A search among crystals of space group Cm for a prescribed effective electron mass

The target is an effective electron mass of 0.26 mₑ ± 0.01 mₑ. Among 8 crystals of space group Cm, candidates are calculated one by one using r2SCAN+D4 (VASP). Structural relaxation was performed with r2SCAN+D3(BJ) before the property calculations.

From earlier calculations, the candidates have the following minimum direct gaps:

```
candidate,minimum direct gap (eV)
GaIn3Se3S,0.95
Bi3SbTe6,0.58
BiSb3Te5Se,0.32
In6Se5S,0.89
Bi3SbTe4S2,0.55
GaInSeS,1.96
Ga3In3Te2Se4,0.90
In4TeSeS2,1.00
```

Candidates are ordered using a trend found earlier for crystals of space group Cm, in which a larger minimum direct gap mostly goes with a larger effective electron mass.

The first candidate, In6Se5S, gives an effective electron mass of 0.13 mₑ. The result is too low. Next is a crystal with a larger minimum direct gap: GaInSeS, with 1.96 eV. It gives 0.27 mₑ. With this result, the crystal matching the target of 0.26 mₑ is found.